**Adjustment of pressure to reach the required lattice parameter a of SrPd2As2 (I4/mmm)**

Target: a lattice parameter a of 4.253 Å for SrPd2As2 (I4/mmm), tolerance 0.007 Å. Variable: pressure. Calculations: PET-MAD-S 1.6 in UPET. The accessible settings are limited to 0, 2, 4 and 8 GPa.

At 2 GPa, the first result is 4.350 Å. Value so far: too high. Known behaviour: pressure usually shortens the lattice parameters. Next setting: 4 GPa, result 4.312 Å. Drawing a straight line through the last two points puts the target near 7.1 GPa. The run at 8 GPa, the closest available setting, gives 4.255 Å. The target of 4.253 Å is met within tolerance, and the search stops here.